Which of 9 crystals that contain zirconium has a density of states near the Fermi level of 0.60 states/eV per atom, within 0.02 states/eV per atom? The density of states near the Fermi level is calculated with LDA in Quantum ESPRESSO for one candidate at a time. The table below summarises the mean nearest-neighbour distance of the candidates, known from earlier calculations.

\begin{tabular}{lrr}
\hline
candidate & structure & mean nearest-neighbour distance (Å) \\
\hline
ZrP2 & P6/mmm & 2.512 \\
ZrHf2C3 & P-3m1 & 2.296 \\
Zr2HfNbN4 & P-6m2 & 2.217 \\
ZrTaSi2 & R-3m & 2.567 \\
Zr4Al2CN & P-3m1 & 2.427 \\
ZrTaN2 & P-6m2 & 2.198 \\
ZrSi & Cmcm & 2.561 \\
ZrH2 & I4/mmm & 2.053 \\
ZrHfCN & R3m & 2.268 \\
\hline
\end{tabular}

Among crystals that contain zirconium, a larger mean nearest-neighbour distance has mostly gone with a higher density of states near the Fermi level in earlier results, and this guides the search.

Calculated first, ZrTaN2 gives 0.35 states/eV per atom.

Next, because the value is too low, comes ZrP2, whose mean nearest-neighbour distance of 2.512 Å is larger. Its result is 0.60 states/eV per atom.

The crystal thus meets the target within the tolerance, and the search ended.